Screening crystals of space group I-4m2 by band gap

Target: band gap of 0.865 eV, tolerance 0.040 eV, among 9 crystals of space group I-4m2. Band gap is computed per candidate, using PBE in Quantum ESPRESSO 7.5.

Mean nearest-neighbour distance of the candidates, from earlier calculations:

| candidate | mean nearest-neighbour distance (Å) |
|---|---|
| In5Sb3As2 | 2.77 |
| In5AsP4 | 2.59 |
| AlGa2Sb2N | 2.39 |
| Y2ScInN4 | 2.33 |
| B3PN2 | 1.68 |
| Zn5TeSe4 | 2.51 |
| GaIn2Sb2P | 2.66 |
| GeSb2S4 | 2.72 |
| VInSi2O8 | 1.71 |

Earlier results on crystals of space group I-4m2 show a trend: where mean nearest-neighbour distance is larger, band gap is mostly smaller. Candidates are chosen with this in mind.

Run 1, B3PN2: 1.349 eV. This is too high, so a crystal with a larger mean nearest-neighbour distance comes next: Y2ScInN4, whose mean nearest-neighbour distance is 2.33 Å. It gives 0.845 eV. Match found after two runs: this is the crystal that was sought.